We search 10 crystals that contain gallium for one with a formation energy of -0.4511 eV/atom. A deviation of up to 0.0500 eV/atom is accepted. Each candidate is calculated in turn with r2SCAN in VASP 6.6.1. The mean nearest-neighbour distance of every candidate is known from earlier calculations. It is shown below.

```
candidate     structure  mean nearest-neighbour distance (Å)
AlGa2In3Te6          Cm                                 2.95
AlGaInBiSb4         I-4                                 2.76
Ga2In2Sb3P         Amm2                                 2.59
BaAlGa            P-6m2                                 2.94
KNaAlGaTe4         I222                                 2.85
LiGaPdF6          P-31c                                 1.94
AlGaCu2Se2O2         C2                                 2.07
Nb6AlGa            Pm-3                                 2.63
Ga2CdSnO6         P-6m2                                 2.02
Al2GaSbAs2        I-4m2                                 2.51
```

For crystals that contain gallium, earlier results link mean nearest-neighbour distance and formation energy. When the mean nearest-neighbour distance is larger, the formation energy is mostly higher as well. This guides the search.

1. The search begins with KNaAlGaTe4, which gives -0.8283 eV/atom.
2. The value lies below the target. So the next candidate should have a larger mean nearest-neighbour distance. We take AlGa2In3Te6, whose mean nearest-neighbour distance is 2.95 Å. The result is -0.3097 eV/atom.
3. A linear estimate from the last two results points to a mean nearest-neighbour distance of about 2.92 Å. The closest remaining candidate is BaAlGa, with 2.94 Å. Its result is -0.4400 eV/atom.

This crystal meets the target within the tolerance. No further candidates are needed.